Which of 8 crystals that contain indium has a minimum direct gap of 1.574 eV, within 0.050 eV? The minimum direct gap was calculated with revPBE+D3(BJ) in Quantum ESPRESSO 7.5, one candidate at a time. The crystal structures were relaxed beforehand with PBE, a different method from the one used for the values here. The mean atomic mass of every candidate is already known and is listed below.

| candidate | mean atomic mass (u) |
|---|---|
| CaIn2Si2O8 (P-3c1) | 34.91 |
| GaInP2 (P-4m2) | 61.62 |
| LiInTe2 (I-42d) | 94.24 |
| Al3InP4 (Amm2) | 39.96 |
| In2O3 (R-3c) | 55.53 |
| AlGa2In2N5 (C222_1) | 46.61 |
| AlInO3 (R-3c) | 37.96 |
| AlInCdO4 (R3m) | 45.46 |

Earlier results for crystals that contain indium show that those with a higher mean atomic mass mostly have a smaller minimum direct gap. This guides the choice of the next candidate. First in line is GaInP2. Its minimum direct gap is 0.902 eV. Since the value is too low, the next candidate should have a lower mean atomic mass. That is AlInCdO4, at 45.46 u, and it yields 1.165 eV. The value falls short, which points to a crystal with a lower mean atomic mass. Next is CaIn2Si2O8 (34.91 u), giving 2.877 eV. A straight-line estimate through the last two results lands at a mean atomic mass of about 42.94 u. Since Al3InP4, at 39.96 u, is closest among the rest, it was run next and gave 1.588 eV. This crystal is the one we were looking for, so the search stops here.